Question: which share of Pb replaced by Sn gives PbSe (rock salt) a Young's modulus of 56.6 GPa, within 0.5 GPa? It is answered by runs with PET-MAD-S 1.6 in UPET 0.3.1. At settings other than 0, 25, 50, 75 and 100 %, no runs are possible.

At 50 %, the first run gives 61.3 GPa. The result lies above the target. To find the direction, a second run is made at 100 %: 66.5 GPa. Next comes 0 %, the available setting nearest to 5 %, where a straight line through the last two runs reaches the target. It gives 56.9 GPa. The search therefore ends here, after three runs, with a result close enough to 56.6 GPa.